For La2AlFeO6 (R-3), which biaxial strain in the (0001) plane gives an in-plane stress of −5.75 GPa within 1.00 GPa? Calculations with PBEsol in VASP answer this. The calculations cover -3, -1.5, +1.5 and +3 %. No other settings are available.

We begin at +1.5 % and get 1.37 GPa.
The value so far is too high. Since more stretching needs more tensile stress, the next setting is −1.5 %. It gives −5.62 GPa.
This falls within the tolerance, and the search is done.